# Locating a crystal with a specified electron affinity among films that contain arsenic

The question was which of 12 films that contain arsenic had an electron affinity of 3.767 eV, within 0.040 eV. The electron affinity was calculated for one candidate at a time with HSE06@PBE in GPAW. Prior to these calculations, PBEsol had been used to relax the crystal structures. Earlier calculations had provided the band gap for every candidate. These values are given in the following table.

\begin{tabular}{lrrr}
\hline
candidate & crystal structure & film & band gap (eV) \\
\hline
Ga5As3P2(100) & Imm2 & 3.9 Å & 2.3 \\
GaIn3As2P2(010) & Cm & 8.3 Å & 1.8 \\
Zn2AsI(11-20) & P3m1 & 6.2 Å & 2.5 \\
Al4GaAs5(100) & Imm2 & 4.0 Å & 2.5 \\
BaGa2As2(010) & P2\_1/c & 19.7 Å & 1.4 \\
AlGa2SbAs2(100) & Pmn2\_1 & 6.2 Å & 0.7 \\
AlGaIn2As4(010) & Cm & 10.4 Å & 1.4 \\
Ga3As2P(100) & Imm2 & 7.9 Å & 1.7 \\
BAsO4(100) & I-4 & 4.5 Å & 4.7 \\
AlGa2AsP2(100) & I-4m2 & 7.8 Å & 1.8 \\
Ga3AsP2(100) & Cmc2\_1 & 11.6 Å & 2.0 \\
AlGa4InAs6(010) & Cm & 18.2 Å & 1.4 \\
\hline
\end{tabular}

For films that contain arsenic, a larger band gap had mostly coincided with a smaller electron affinity in earlier results, so candidates were selected with this in mind. The calculation for Ga5As3P2(100), the first candidate, gave 3.443 eV. Since the result was too low, the next candidate was chosen with a smaller band gap. This was Ga3As2P(100) (1.7 eV), which gave 3.749 eV. This crystal therefore matched the target of 3.767 eV, and the search was complete after two runs.